We seek, among 12 crystals that contain silicon, one with a Young's modulus of 134.3 GPa (tolerance 20.0 GPa). Candidates are calculated one by one with WC in SIESTA 5.4.2.

Earlier calculations give the volume per atom of each candidate, listed below.

| candidate | structure | volume per atom (Å³) |
|---|---|---|
| NbWSi | P-62m | 15.3 |
| Si3Ge | P-4m2 | 21.0 |
| Si3Bi4 | P-43m | 31.1 |
| Li2HgSiSe4 | I-42m | 23.6 |
| SiGe | P-6m2 | 21.7 |
| Si3As4 | P-43m | 21.7 |
| SiC | P6_3mc | 10.5 |
| FeSi | P2_13 | 10.8 |
| SiC | zinc blende | 10.5 |
| SiSn | zinc blende | 27.4 |
| ZnCu2SiS4 | I-4 | 17.7 |
| ZnSiAs2 | I-42d | 21.6 |

Earlier results for crystals that contain silicon show that those with a larger volume per atom mostly have a lower Young's modulus. This guides the choice.

1. The calculation for Si3As4, taken first, gives 103.5 GPa.
2. Too low, so Si3Ge is tried next, with its smaller volume per atom of 21.0 Å³. Result: 141.1 GPa.

This is the crystal we were looking for, so the search ends here.